**Setting strain along [0001] under uniaxial stress to obtain a target minimum direct gap for BaTiO3 (R3m)**

Runs with rSCAN in Quantum ESPRESSO 7.5 were made to find the strain along [0001] under uniaxial stress at which BaTiO3 (R3m) had a minimum direct gap of 3.2 eV, within 0.1 eV. These calculations started from structures that had already been relaxed with PBEsol. The set of settings at which runs could be made was restricted to -4.5, -3, -1.5 and 0 %.

The search began at -3 %, which gave 2.8 eV.

Being too low, the first result alone did not indicate which way to move. A second run at 0 % gave 3.2 eV.

With the result within the tolerance around the target of 3.2 eV, the search was complete after two runs.